We look for a density of 5.95 g/cm³, within 0.60 g/cm³, among 13 crystals of space group I4_1/amd that contain nitrogen. One crystal is calculated at a time. The method is PBEsol, and the program is Quantum ESPRESSO 7.5. The mean atomic masses of all candidates are known in advance. They are shown below.

```
candidate  mean atomic mass (u)
W2N                       127.2
HfZnN2                     68.0
Ti2N                       36.6
YGaN2                      46.7
Ta2N                      125.3
YScN2                      40.5
YInN2                      57.9
YAlN2                      36.0
CaHfN2                     61.6
Li3BN2                      9.9
Li3AlN2                    12.6
ScGaN2                     35.7
SrLi4N2                    20.5
```

Earlier results for crystals of space group I4_1/amd that contain nitrogen show a trend. Those with a higher mean atomic mass mostly have a higher density. This trend guides the choice of candidates.

For YAlN2, the first candidate, the density is 5.10 g/cm³.

The result is below the target. The next candidate should have a higher mean atomic mass. That is YGaN2, at 46.7 u, which gives 6.32 g/cm³.

This crystal is the one that was searched for.